The goal here is to find the pressure at which Pt3TeSe4S (Cm) has a volume per atom of 20.4 Å³, within 0.1 Å³. We answer this with rev-vdW-DF2, using VASP. You may choose only among 0, 1, 2 and 3 GPa, since no other settings can be run.

We start at 3 GPa. This gives 20.1 Å³. We know that pressure lowers the volume per atom. With the current value too low, this points to 1 GPa as the next setting, which gives 20.8 Å³.

A straight line through the last two runs reaches the target at about 2.1 GPa. The nearest available setting is 2 GPa, which gives 20.4 Å³. This is within the tolerance, so the search ends after three runs.

All runs described so far are summarised below, in the order in which they were performed.

| pressure (GPa) | volume per atom (Å³) |
|---|---|
| 3 | 20.1 |
| 1 | 20.8 |
| 2 | 20.4 |